# Finding the number of layers that gives WSeS (P-3m1) a chosen band gap

Our target is a band gap of 0.768 eV for WSeS (P-3m1), within 0.080 eV. We vary the number of layers and calculate each setting with optB88-vdW in CP2K. PBE+D3(BJ) supplies the relaxed structures on which these calculations rest. We treat the settings as a discrete list: 1, 2, 3 and 5 layers. A run at any value outside this list is not possible.

A first calculation at 1 layer gives 1.802 eV.
Our first choice is the setting at one end of the range, and the result is too high. Only one side is left to search. We continue with 2 layers, which gives 0.993 eV.
We are moving toward the target, but too slowly. A run further on, at 3 layers, gives 0.751 eV.
This result meets the target within the tolerance, and the search ends.